Calculations with PET-OMat-S in UPET are made for one candidate at a time to find which of 13 crystals that contain palladium has a Young's modulus of 30.36 GPa to within 5.00 GPa.

The candidates and their volumes per atom, as obtained in earlier calculations, are listed here.

```
candidate,volume per atom (Å³)
V2Ni5Pd5 (Pmmm),13.03
In2Ni2Pd (P3m1),16.93
CoPd2Si6 (P-3m1),15.02
Ti3Ga2Pd3B (Amm2),14.59
PdRuSi2 (P2_1),13.49
Fe4Co3Pd (Im-3m),12.23
Ni3Pd2PtRu2 (Pmm2),13.35
HgPdSi2 (Cmcm),17.87
MnFeNiPd (Pmmm),12.95
Pd5IrSi2Ge (Amm2),14.86
NiAuPd2 (P3m1),15.01
ZrFePdSi2 (I-4m2),14.83
PdRu (P4/mmm),14.43
```

In earlier results for crystals that contain palladium, volumes per atom and Young's moduli mostly moved in opposite directions: a larger volume per atom, a lower Young's modulus. This trend guides the selection here.

1. Run 1: CoPd2Si6, 106.40 GPa.
2. The value exceeds the target. Next is In2Ni2Pd, which has a larger volume per atom (16.93 Å³). Result: 85.02 GPa.
3. The result is too high. HgPdSi2, with a larger volume per atom (17.87 Å³), follows and gives 27.00 GPa.

The value agrees with 30.36 GPa within tolerance, which identifies this crystal as the one being searched for.